We have 11 films that contain cadmium and want one whose ionisation energy is 7.71 eV, give or take 0.04 eV. We calculate the ionisation energy for one candidate after another with LDA in CP2K 2026.2. Earlier calculations tell us the band gap of all the candidates. Let us write them down.

\begin{tabular}{lrrr}
\hline
candidate & crystal structure & film & band gap (eV) \\
\hline
CdS(10-10) & NiAs type & 6.6 Å & 0.8 \\
CdAs(010) & Pbca & 7.8 Å & 0.7 \\
Zn5Cd3Sn2O10(11-20) & – & 8 Å, Sn at the surface & 1.3 \\
ZnCdTe2(11-20) & P3m1 & 8.8 Å & 1.9 \\
Zn3Cd2Se2S3(11-20) & R3m & 5.9 Å & 2.1 \\
CdCl2(001) & Pnnm & 7.8 Å & 2.6 \\
CdGeTe2(11-20) & – & 8 Å, Cd at the surface & 0.6 \\
Cd3TeSe2(10-10) & – & 11 Å, Te at the surface & 0.7 \\
ZnCdO2(11-20) & – & 8 Å, Cd at the surface & 0.7 \\
CdCN2(10-10) & R-3m & 6.1 Å & 0.6 \\
ZnCd4Se2S3(100) & Imm2 & 6.2 Å & 1.7 \\
\hline
\end{tabular}

Earlier results for films that contain cadmium show that those with a larger band gap mostly have a higher ionisation energy. We use that to pick which candidate to try.

We start with ZnCdTe2(11-20), and its ionisation energy comes out at 5.48 eV.

Too low. We move to a larger band gap and take CdCl2(001), whose band gap is 2.6 eV. It gives 7.72 eV.

That matches what we want, so this crystal is our answer.